Calculations with r2SCAN in VASP 6.6.1 are used to find out at which strain along [010] under uniaxial stress the volume per atom of VPt (Pmma) equals 13.987 Å³, to within 0.010 Å³. No run can be made at settings other than -1.6, -0.8, 0, +0.8 and +1.6 %.

The starting point is +1.6 %, and the result there is 14.178 Å³. So far the value is too high. It is known that stretching a crystal usually gives it more volume, and this points to 0 % as the next setting. The run there returns 14.052 Å³. A straight line through the last two runs reaches the target at about -0.83 %. The nearest available setting is -0.8 %, which gives 13.987 Å³. That is close enough to the target of 13.987 Å³, and the search stops after three runs.